Finding the pressure that gives PbTiO3 (cubic perovskite) the wanted volume per atom

The goal is a volume per atom of 11.472 Å³, within 0.030 Å³, for PbTiO3 (cubic perovskite). The setting to adjust is the pressure, and each run uses PBEsol in ABINIT. Keep in mind that calculations are possible at 0, 2.5, 5, 7.5 and 10 GPa only.

The search begins at 0 GPa, which gives 12.030 Å³. So far the result is too high, and it is known that pressure lowers the volume per atom. The search therefore continues with 2.5 GPa and obtains 11.879 Å³. Drawing a straight line through the last two results gives an estimate of about 9.2 GPa. We run at 10 GPa, the nearest available setting, and get 11.476 Å³. Since this is within the tolerance, no further runs are needed. In total the search took three runs.